TiN (rock salt): adjusting pressure to obtain a required Young's modulus

The aim is to find the pressure at which TiN (rock salt) attains a Young's modulus of 515 GPa (tolerance 2 GPa). Calculations with PBEsol in Quantum ESPRESSO 7.5 are used to answer this. Calculations are available only at the following settings: 0, 2.5, 5, 7.5 and 10 GPa.

A first calculation is made at 5 GPa, with the result 526 GPa.

The value exceeds the target, and one run alone does not indicate the direction of change. A second run at 10 GPa yields 548 GPa.

A linear estimate from the last two results places the target near 2.5 GPa. At 2.5 GPa, the closest setting available, the value is 514 GPa.

The target is thereby reached within the tolerance, which ends the search after a total of three runs.